### Searching films that contain antimony for a target ionisation energy

Which of the 13 films that contain antimony has an ionisation energy of 4.697 eV, within 0.060 eV? To answer this, candidates were calculated one after another with PBEsol in the unnamed plane-wave code. The table below gives the band gap of every candidate as known from previous calculations.

| candidate | crystal structure | film | band gap (eV) |
|---|---|---|---|
| In5Sb2P3(100) | I-4m2 | 8.7 Å | 0.615 |
| KNa2SbS4(001) | I-42m | 11.7 Å | 2.177 |
| Al2GaSb3(11-20) | P3m1 | 8.7 Å | 0.615 |
| KSbO3(10-11) | R-3 | 13.6 Å | 2.544 |
| NaSb(001) | P2_1/c | 16.4 Å | 0.697 |
| InBSbN(11-20) | R3m | 3.6 Å | 1.345 |
| InCdSbS(11-20) | R3m | 4.4 Å | 1.891 |
| Ga4BSb2As3(11-20) | R3m | 4.0 Å | 1.245 |
| SrBiSbO6(11-20) | P312 | 8.2 Å | 1.024 |
| Ga4SbAsP2(010) | Cm | 4.0 Å | 1.517 |
| Ga3Sb2As(110) | Cmc2_1 | 4.1 Å | 1.536 |
| GaSb(11-20) | wurtzite | 8.6 Å | 0.901 |
| GaInSb2(11-20) | R3m | 4.5 Å | 1.004 |

The selection relied on a trend seen in earlier results for films that contain antimony, in which a larger band gap usually accompanies a higher ionisation energy.

For the first candidate, SrBiSbO6(11-20), the calculation gave 6.913 eV. The result lies above the target. The next candidate, In5Sb2P3(100), has a smaller band gap (0.615 eV) and gave 4.686 eV. This crystal thus satisfies the target of 4.697 eV and concludes the search.